At which biaxial strain in the (001) plane does the minimum direct gap of ZnTe (zinc blende) come to 0.92 eV, give or take 0.01 eV? We answer this with LDA (VWN) runs in FLEUR. Structures come from an earlier relaxation with PBEsol. The available settings are limited to 0, +1, +2 and +3 %, and the answer must be sought among these.

We started at +1 % and got 1.01 eV.

Too high so far. To see which direction helps, a second run at 0 %: 1.10 eV.

From a straight line through the two latest results, the target should be near +2.0 %. At +2 %, the closest option, the result is 0.92 eV.

That is within the tolerance, so the search stops here after three runs.

Below is the full list of runs described above, kept in run order.

| strain (%) | minimum direct gap (eV) |
|---|---|
| 1 | 1.01 |
| 0 | 1.10 |
| 2 | 0.92 |